# Identifying a candidate with the required minimum direct gap among crystals that contain antimony

Which of 12 crystals that contain antimony has a minimum direct gap of 4.429 eV, within 0.100 eV? To answer this, candidates are calculated one after another using HSE06@PBE in GPAW 26.7.0. Note on method: the structures were relaxed with PBE ahead of, and independently of, the calculations reported here.

The table below lists the known mean atomic mass of each candidate.

| candidate | mean atomic mass (u) |
|---|---|
| KSbN2O8 (R-3) | 26.4 |
| TaSbO5 (Cmmm) | 54.7 |
| Li2SbOF5 (P3_1) | 27.4 |
| PbSbBrO2 (I4mm) | 88.2 |
| TaSi2SbO8 (I-4m2) | 40.6 |
| Sr2NbSbO6 (Pmm2) | 48.6 |
| KSbO3 (R-3) | 41.8 |
| Al6SbAs5 (P3m1) | 54.9 |
| Na3SbSe3 (P2_13) | 61.1 |
| InSbTeS2 (Imm2) | 85.7 |
| Hg3WPb3Sb2O14 (P321) | 81.5 |
| Ta2NbSbO10 (Pm) | 52.6 |

Earlier results for crystals that contain antimony show that those with a higher mean atomic mass mostly have a smaller minimum direct gap, and this guides the choice of candidates.

Hg3WPb3Sb2O14 is taken first, and its minimum direct gap is 3.127 eV. The result lies below the target. The next choice, Na3SbSe3, has a lower mean atomic mass of 61.1 u and gives 2.769 eV. The result for Na3SbSe3 moved away from the target, against the rule of thumb, so the mean atomic mass is evidently not the only factor. The search continues. Since the result is below the target, Li2SbOF5 is chosen next for its lower mean atomic mass of 27.4 u. Its result is 4.484 eV. The result is within tolerance of the target, which identifies this as the crystal sought.